Search among crystals that contain sodium for a specified elastic constant C11

Calculations with LDA in SIESTA were performed for one candidate at a time, in order to identify among 14 crystals that contain sodium one whose elastic constant C11 is 190.49 GPa, within 3.00 GPa.

For each candidate, the mean nearest-neighbour distance is known from previous calculations and is shown in the table below.

| candidate | mean nearest-neighbour distance (Å) |
|---|---|
| NaAlSe2 (I-42d) | 2.50 |
| CsNa2P (Heusler) | 3.21 |
| CsNa2Bi (Heusler) | 3.45 |
| Na2MgZnAs2 (P-4m2) | 2.72 |
| CsNa2As (Heusler) | 3.26 |
| NaAlGe (half-Heusler) | 2.70 |
| Ba2NaBrO6 (Fm-3m) | 2.06 |
| NaAuSe (P6_3/mmc) | 2.76 |
| NaLi5Bi2 (P3m1) | 2.78 |
| NaAu2 (cubic Laves) | 2.90 |
| NaAlTe2 (I-42d) | 2.71 |
| NaCuSe (P4/nmm) | 2.63 |
| NaLi2Pb (Heusler) | 2.96 |
| Na2Li2SeS (R3m) | 2.65 |

Earlier results for crystals that contain sodium show that those with a larger mean nearest-neighbour distance mostly have a lower elastic constant C11. This relation was used to guide the choice of candidates.

The calculation for NaLi2Pb, taken first, gave 42.06 GPa. Too low a result led to the choice of a crystal with a smaller mean nearest-neighbour distance, namely Ba2NaBrO6 (2.06 Å), which yielded 192.17 GPa. This crystal was therefore identified as the one sought, after two runs.